### Matching a wanted lattice parameter c for GaPO4 (P3_121) by adjusting the share of P replaced by As

Question: at which share of P replaced by As does the lattice parameter c of GaPO4 (P3_121) reach 11.18 Å, within 0.03 Å? We answer it with calculations using PBEsol in Quantum ESPRESSO 7.5. The available settings are 0, 33.3, 66.7 and 100 %. There are no runs at any other setting.

First run, at 100 %: 11.50 Å. We started at one end of the settings and landed too high. So the search continues on the only side left, with 66.7 %, giving 11.37 Å.

A linear estimate from the last two runs gives about 18 %. The closest available setting is 33.3 %, and it gives 11.23 Å. Closer, but not there yet. Further in the same direction, at 0 %, we get 11.10 Å. No available setting hits 11.18 Å within the tolerance. The two neighbours 0 % and 33.3 % bracket it, and of these 33.3 % is closer, at 11.23 Å. Linear interpolation between them puts the target at about 20 %.